For Ga2AsP (P-4m2), the question is which biaxial strain in the (001) plane gives an in-plane stress of -2.93 GPa within 0.30 GPa. Each run is an LDA calculation in SIESTA. The entries for this crystal cover -2, -1, +1 and +2 % and no other settings.

A first calculation at +2 % yields 2.48 GPa.

The current result is too high, and more stretching needs more tensile stress. The search therefore moves to -1 %. This gives -1.38 GPa.

A linear estimate through the last two points gives about -2.2 %, so the next run is at -2 %. It yields -2.85 GPa.

With this run the target of -2.93 GPa is reached within the tolerance, after three runs in all.